For ScHf5 (P-62m), we look for the pressure at which the mean nearest-neighbour distance equals 3.105 Å to within 0.002 Å. Each run uses PBE in CP2K 2026.2. Calculations can be done at 0, 1, 2, 3 and 4 GPa only, which sets the resolution of the answer.

Starting from 0 GPa, the calculation returns 3.147 Å. The value so far is too high. Since pressure usually brings the atoms closer together, the next run moves to 2 GPa. It gives 3.125 Å.

From the last two runs, a linear estimate gives 3.8 GPa. At 4 GPa, the closest available setting, the result is 3.105 Å. The result is close enough to 3.105 Å, and no further runs are needed.

The table below lists all runs described above, in the order in which they were made.

\begin{tabular}{lr}
\hline
pressure (GPa) & mean nearest-neighbour distance (Å) \\
\hline
0 & 3.147 \\
2 & 3.125 \\
4 & 3.105 \\
\hline
\end{tabular}